I looked for a crystal among 11 films that contain arsenic with an electron affinity of 3.763 eV, within 0.030 eV, calculating the electron affinity for one candidate at a time with HSE06@PBE in GPAW. The structures used here are those obtained from an earlier relaxation with PBE.

From earlier calculations, I have the following values of band gap for the candidates.

| candidate | crystal structure | film | band gap (eV) |
|---|---|---|---|
| AlIn2As3(100) | I-4m2 | 4.3 Å | 2.194 |
| Al2GaAs3(100) | I-4m2 | 4.1 Å | 2.492 |
| Al3Ga2As3P2(100) | Imm2 | 4.0 Å | 2.610 |
| Al3SbAs2(110) | – | 12 Å, Sb at the surface | 1.112 |
| LiGaAsI(11-20) | R3m | 12.4 Å | 1.730 |
| Al2GaSb2As(11-20) | P3m1 | 4.3 Å | 2.102 |
| LiBeAs(100) | P4/nmm | 7.5 Å | 1.936 |
| Al2SbAs(11-20) | R3m | 8.5 Å | 1.502 |
| AlGa2As2P(010) | Imm2 | 18.0 Å | 1.572 |
| GaIn2AsP2(100) | Imm2 | 8.3 Å | 1.853 |
| Al3AsP2(100) | Pmn2_1 | 7.9 Å | 2.092 |

Among films that contain arsenic, a larger band gap has mostly gone with a smaller electron affinity in earlier results, and I chose candidates accordingly.

The electron affinity of Al3Ga2As3P2(100), the first candidate, is 3.456 eV. To raise the result, I turned to Al2GaAs3(100), which has a smaller band gap of 2.492 eV. Its result is 3.432 eV. Against the rule of thumb, Al2GaAs3(100) moved the result away from the target. The band gap evidently does not determine the outcome alone, and the search continued. Since the result falls short of the target, the next candidate has a smaller band gap. I took AlIn2As3(100) (2.194 eV) and obtained 3.362 eV. Contrary to expectation, AlIn2As3(100) ends up further from the target, a reminder that the band gap is not all that counts. I continued from this point. Since the result falls short of the target, the next candidate has a smaller band gap. I took LiGaAsI(11-20) (1.730 eV) and obtained 3.767 eV. This crystal is therefore the one I was looking for.